### Selecting from crystals that contain molybdenum by maximum zone-centre phonon frequency without LO shift

The search covers 9 crystals that contain molybdenum. Sought: a maximum zone-centre phonon frequency without LO shift of 411 cm⁻¹ within 20 cm⁻¹, calculated with PBE in the unnamed plane-wave code, one candidate per run.

Candidates and their mean nearest-neighbour distance from prior calculations:

```
candidate,structure,mean nearest-neighbour distance (Å)
Mo3B,Cmcm,2.3289
CsYWMoO8,P3m1,1.9504
CoMoSi2,P4/mmm,2.5368
WMo,Cmme,2.7426
HfTiMo2C4,C2/m,2.1585
NbNiMo2,Heusler,2.7032
Na2TiMoO6,P4/mmm,2.0473
HfTa2Mo2C5,C2/m,2.1779
NbWMo2,Cmm2,2.7340
```

For crystals that contain molybdenum, mean nearest-neighbour distance and maximum zone-centre phonon frequency without LO shift have mostly moved in opposite directions in earlier results: a larger mean nearest-neighbour distance, a lower maximum zone-centre phonon frequency without LO shift. Candidates are picked accordingly.

The first candidate, HfTiMo2C4, gives 712 cm⁻¹. Since the value is above the target, Mo3B follows, with its larger mean nearest-neighbour distance of 2.3289 Å. It gives 571 cm⁻¹. The last two results, joined by a straight line, place the target near a mean nearest-neighbour distance of 2.5223 Å. Of the remaining candidates, CoMoSi2 (2.5368 Å) is closest. Result 403 cm⁻¹. That matches the target within tolerance. The search ends with this crystal.